Looking for a target density among crystals that contain selenium

Which of these 11 crystals that contain selenium has a density of 4.691 g/cm³, within 0.100 g/cm³? We'll check them one by one, using AM05 in VASP 6.6.1. For each candidate we already know the mean atomic mass. Here it is:

| candidate | mean atomic mass (u) |
|---|---|
| Cd3Te2Se (P3m1) | 111.90 |
| NaBiSe2 (P4/mmm) | 97.48 |
| InAgTeSe (Pmm2) | 107.32 |
| LiInSeS (I2_12_12_1) | 58.20 |
| Cd2SeS (P4/mmm) | 83.96 |
| CdPbTeSe (R3m) | 131.55 |
| Ge3SnSe4 (C2/m) | 81.56 |
| Zn5Se2S3 (I-4m2) | 58.10 |
| SrMgSe2 (P4/mmm) | 67.47 |
| Y2Se3 (P-3m1) | 82.95 |
| Pb4Se3S (Pm-3m) | 137.22 |

For crystals that contain selenium, a higher mean atomic mass mostly goes with a higher density. That is what earlier results show. So it guides our choice.

Let's begin with Ge3SnSe4. We get 5.944 g/cm³. Too high. So next we want a lower mean atomic mass. That's Zn5Se2S3, at 58.10 u. It gives 4.680 g/cm³. So this is the crystal we were looking for.